At what strain along [0001] under uniaxial stress does the volume per atom of TaVN2 (P3m1) reach 10.955 Å³, within 0.010 Å³? This is determined by calculations with PBEsol in Quantum ESPRESSO 7.5. Only the settings -3, -2, -1 and 0 % are available for runs.

A first run is made at 0 %. It gives 11.161 Å³. It is known that stretching a crystal usually gives it more volume. With the current value too high, this points to -1 % as the next setting, which gives 11.096 Å³. The last two runs, joined by a straight line, point to about -3.2 %. At -3 %, the nearest setting available, the result is 10.958 Å³. This is within the tolerance, and the search ends here.